# Choosing the share of Si replaced by As that gives Ta3NiSi4 (Pm) a wanted lattice parameter a

For Ta3NiSi4 (Pm), where does the lattice parameter a hit 4.9240 Å, to within 0.0060 Å, as we vary the share of Si replaced by As? We find out with PET-OMat-S in UPET. We're limited here, because the only settings available for a run are 0, 6.25, 12.5 and 25 %.

We start at 12.5 %, which gives 4.9682 Å.

We're too high, and we need a second point to see the trend, so we run at 25 %. The result is 5.0437 Å.

The linear estimate from the last two runs is about 5.2 %. We take 6.25 %, as close as we can get, which gives 4.9372 Å.

Right direction, not enough distance, so we push on to 0 %, which gives 4.9234 Å.

So we have hit the target of 4.9240 Å within the tolerance, and it took four runs in total.